Find the thickness of a film with (10-10) faces that brings the ionisation energy of InAs (wurtzite) to 4.903 eV within 0.010 eV. Calculations use RPBE in PySCF. All structures were first relaxed using PBE. Calculations can only be run at the following settings: 3.8, 7.5, 11.3 and 15.1 Å.

Starting at 15.1 Å, the calculation gives 4.819 eV.

Since the first run was already at an end of the range and came out too low, all remaining settings lie on one side. 7.5 Å is next and gives 4.897 eV.

This is within the tolerance of the target, so the search ends here.